Using r2SCAN in VASP, I look for the pressure at which the volume per atom of TlBiS2 (R-3m) equals 25.750 Å³, within 0.200 Å³. Keep in mind that the calculations cover just 0, 1, 2 and 4 GPa. Values in between were not computed.

My first run, at 0 GPa, gives 27.298 Å³. The current result is too high. I use the fact that pressure lowers the volume per atom to choose the side, and run 2 GPa. The result is 26.229 Å³.

I moved in the right direction but fell short, so the next run is at 4 GPa, further on. It gives 25.352 Å³. No setting reaches the target within the tolerance. The neighbouring settings 2 GPa and 4 GPa give results on either side of 25.750 Å³, but neither is close enough. The closest is 4 GPa, with 25.352 Å³. A straight line between the two results reaches 25.750 Å³ at about 3.1 GPa.